### A crystal with the target band gap among crystals of space group P3m1 that contain selenium

Which of these 12 crystals of space group P3m1 that contain selenium has a band gap of 0.454 eV, within 0.100 eV? I answered this with LDA (VWN) calculations in FLEUR, one candidate after another. The crystal structures were relaxed beforehand with PBEsol, not with the method used here.

The mean atomic mass is already known for every candidate and is listed below.

| candidate | mean atomic mass (u) |
|---|---|
| Mg3Se2S | 43.8 |
| Mg6SeS5 | 32.1 |
| Zn6SeS5 | 52.6 |
| ZnCd2Se3 | 87.9 |
| PdPtTe2Se2 | 119.1 |
| Zn3Se2S | 64.4 |
| Cd3Se2S | 87.9 |
| Hg6Se5S | 135.9 |
| Cd4Te3Se | 113.9 |
| MgCdSe2 | 73.7 |
| Zn3HgSeS3 | 71.5 |
| MgCd2Se3 | 81.0 |

The choice is guided by earlier results for crystals of space group P3m1 that contain selenium, where a higher mean atomic mass has mostly come with a smaller band gap.

Starting with Zn6SeS5, I obtain a band gap of 1.461 eV.

Too high, so I move to a higher mean atomic mass and pick ZnCd2Se3 (87.9 u). The result is 0.399 eV.

I stopped here, since this crystal fits the target of 0.454 eV.